The question is which share of Al replaced by Ga gives BaCaAl8 (Cmmm) a bulk modulus of 49.04 GPa, within a tolerance of 0.50 GPa. Each step is a calculation with MACE-MPA-0, carried out in MACE. Because runs can only be performed at 12.5, 50, 75 and 100 %, the question comes down to choosing among these settings.

The first run, at 75 %, gives 43.33 GPa. The result lies below the target. To find out which way to go, a second run is made at 100 %, and it gives 41.70 GPa. That moved away from the target, so the search turns around and tries 12.5 % on the other side, obtaining 51.54 GPa. Fitting a straight line to the last two points puts the target near 35 %. At 50 %, the nearest setting available, the result is 48.96 GPa. This result is close enough to the target of 49.04 GPa, and the search stops.